Finding the biaxial strain in the (001) plane for a set volume per atom in YTaO4 (P2_1)

This entry finds the biaxial strain in the (001) plane at which the volume per atom of YTaO4 (P2_1) reaches 12.38 Å³, within 0.02 Å³. Calculations with PBE in SIESTA 5.4.2 supply each value. Only the settings 0, +0.8, +1.6 and +2.4 % are available for this search.

The search begins at 0 %, which yields 12.16 Å³.

The value so far is too low. Since stretching a crystal usually gives it more volume, the search moves to +1.6 %, which gives 12.38 Å³. The value falls within the tolerance of the target, which ends the search.